We search for the strain along [100] under uniaxial stress at which the volume per atom of SbBr3 (C2/m) reaches 33.862 Å³ within 0.020 Å³, computing each run with r2SCAN+D4 in VASP 6.6.1. We restrict the calculations to the settings -2.4, -1.6, -0.8 and 0 %, since the setup admits no others.

The first run, at 0 %, gives 34.207 Å³. The current value is too high. Since stretching a crystal usually gives it more volume, the search moves to -0.8 %, which gives 34.070 Å³. The direction is right and the step too small. We run next at -2.4 %, which yields 33.848 Å³. This lies within the tolerance, and the search ends after three runs.